The strain normal to the plane of ZrNbMo2N4 (P2/m) should reach −0.8 % within 0.1 %. The biaxial strain in the (001) plane is varied to find the point. Method: PBEsol, program: the unnamed code. The available settings are -1.5, -0.75, +0.75 and +1.5 %. No others can be run.

At −0.75 %, the first calculation gives 0.4 %.

Current value: too high. Since a crystal that is stretched in a plane usually gets thinner across it, the search moves toward +0.75 %. The run at +0.75 % gives −0.4 %.

A straight line through the last two runs reaches the target at about +1.50 %. The nearest available setting is +1.5 %. It gives −0.7 %.

The target was −0.8 %. This result is within the tolerance. No further runs are needed.